The aim is to find, among 11 crystals with the wurtzite structure, one with a band gap of 4.035 eV, to within 0.200 eV. The band gap is calculated with rSCAN in VASP, one candidate at a time. The geometries used were relaxed with PBEsol in advance.

The table gives the known mean atomic mass for every candidate.

| candidate | mean atomic mass (u) |
|---|---|
| GaSb | 95.7 |
| TaN | 97.5 |
| AlSb | 74.4 |
| ZnS | 48.7 |
| SiC | 20.0 |
| AlN | 20.5 |
| CdS | 72.2 |
| ZnTe | 96.5 |
| MgS | 28.2 |
| AgCl | 71.7 |
| HgS | 116.3 |

For crystals with the wurtzite structure, earlier data link a higher mean atomic mass to a smaller band gap in most cases, and this steers the selection. Candidate one is ZnTe: 1.910 eV. Too low, so the search moves to a lower mean atomic mass and takes ZnS, with 48.7 u. The result is 2.849 eV. The last result is too low, so a crystal with a lower mean atomic mass comes next: AlN, at 20.5 u. It gives 4.790 eV. The straight line through the two latest results meets the target at a mean atomic mass near 31.5 u. The next candidate, MgS (28.2 u), returns 4.097 eV. That matches the target of 4.035 eV within the tolerance, so this is the crystal looked for, found after four runs.